I ask at which pressure the lattice parameter a of Ge2SeS (R-3m) reaches 3.835 Å, within 0.007 Å, and answer this with PET-OMAD-S calculations in UPET. The settings available to me were 0, 2, 4 and 6 GPa, and I have no results in between.

At 4 GPa, the first calculation yields 3.784 Å. At this point my result was too low. It is known that pressure usually shortens the lattice parameters, so the next setting I chose was 0 GPa, and it yielded 3.850 Å. I take 2 GPa next, between 0 GPa and 4 GPa, whose results lie on either side of the target. It gives 3.815 Å. No setting met the target. The target of 3.835 Å lies between the results for 0 GPa and 2 GPa, which are neighbouring settings, but neither result is within the tolerance. The closest is 0 GPa, with 3.850 Å. A linear interpolation between the two suggests the target would be reached at about 0.9 GPa.